The task is to find, among 8 crystals of space group F-43m that contain sulfur, one with a Debye temperature of 459.4 K ± 9.0 K. The candidates are calculated one after another with PBEsol in VASP 6.6.1. The volume per atom of each candidate is known from earlier calculations and is listed below.

```
candidate,volume per atom (Å³)
HfTeS,26.7
WTeS,21.8
ReTeS,21.0
MgZnAl4S8,18.2
PtTeS,24.6
ZnSO4,19.7
Y4MgZnS8,23.5
MgAl4CdS8,19.0
```

For crystals of space group F-43m that contain sulfur, earlier results suggest that a larger volume per atom usually comes with a lower Debye temperature, so the choice follows that trend.

The first candidate is Y4MgZnS8. Its Debye temperature comes out as 315.9 K. The value is too low. Moving to a smaller volume per atom, we calculate ZnSO4, whose volume per atom is 19.7 Å³, and obtain 250.1 K. The result for ZnSO4 departs from the expected trend and takes the value away from the target, so the volume per atom cannot be all that matters. The search continues. A candidate with a smaller volume per atom should bring the value up. The next one is MgZnAl4S8, whose volume per atom is 18.2 Å³, and it gives 465.4 K. This matches the target of 459.4 K within the tolerance. The crystal sought has been found.